The question is at which strain along [100] under uniaxial stress the mean nearest-neighbour distance of Mn2AlB2 (Cmmm) reaches 1.9988 Å, within 0.0006 Å. I approached it with PET-OMat-S calculations in UPET 0.3.1. No settings other than -2.4, -1.6, -0.8 and 0 % can be used for the runs.

At 0 %, the calculation gives 2.0029 Å.
Because stretching a crystal usually moves its atoms apart, and the current value is too high, the appropriate next step is −0.8 %. The run there gives 1.9988 Å.
This lies within the tolerance, so the search ends here.